This page records a search for the pressure at which the mean nearest-neighbour distance of ZnSnS2 (P-6m2) comes to 2.4332 Å, with a tolerance of 0.0005 Å. All runs use rev-vdW-DF2 in VASP. Only the settings 0, 0.5, 1 and 1.5 GPa are available for runs.

The first run, at 0 GPa, gives 2.4369 Å. So far the result is too high, and we know that pressure usually brings the atoms closer together. That points to 0.5 GPa as the next setting. It gives 2.4331 Å. That is close enough to the target of 2.4332 Å, and the search stops after two runs. By interpolation between the runs, exactly 2.4332 Å would fall at about 0.487 GPa.